Calculations with PBE (SIESTA) were used to establish which share of Mg replaced by Ge brings the formation energy of Mg3ZnO4 (Cmmm) to -1.32 eV/atom, with a tolerance of 0.08 eV/atom. Runs are restricted to 0, 33.3, 66.7 and 100 %.

Starting at 0 %, the calculation yields -2.44 eV/atom.

Here the opening run sat at a limit of the range and came out too low. The search therefore turns to the remaining side, where 33.3 % gives -1.86 eV/atom.

The linear estimate based on the last two runs is about 64 %. Running at the nearest available setting, 66.7 %, yields -1.30 eV/atom.

With this value inside the tolerance, the search is complete.